### Looking for the right volume per atom among crystals of space group I-4m2

Out of 8 crystals of space group I-4m2, which one comes to a volume per atom of 23.510 Å³, within 0.200 Å³? We check the candidates one after another with PBE+D3 in SIESTA 5.4.2.

To guide the search, the mean atomic mass of each candidate is listed below:

```
candidate,mean atomic mass (u)
Hg7Se2S5,123
Ga3SbP2,65
Zn7Se2S5,55
Al2InAsP2,51
Ga3SbAs2,80
AlIn2Sb3,104
Cd7Se2S5,79
AlGa4As4P,64
```

Earlier results for crystals of space group I-4m2 offer a useful guide: those with a higher mean atomic mass mostly have a larger volume per atom as well.

First up is Hg7Se2S5, and its volume per atom is 27.350 Å³.

That is too high, so the next pick has a lower mean atomic mass: Ga3SbAs2, at 80 u. It gives 25.642 Å³.

The value lies above the target. A crystal with a lower mean atomic mass should help, so Ga3SbP2 (65 u) is next, giving 23.549 Å³.

With this result, the search is over: this is the crystal we wanted, found after three runs.